At which biaxial strain in the (0001) plane does the mean nearest-neighbour distance of Mo2Te3S (P-3m1) come to 2.6233 Å, within 0.0007 Å? We answer this with rev-vdW-DF2 calculations in VASP. Calculations are only available at the following settings: -2.25, -1.5, -0.75 and 0 %.

We start at 0 %, which gives 2.6328 Å. With the value too high at this point, the physics helps: stretching a crystal usually moves its atoms apart. Following that, the next setting is -1.5 %, which gave 2.6237 Å. This is close enough to the target of 2.6233 Å, and the search ends after two runs.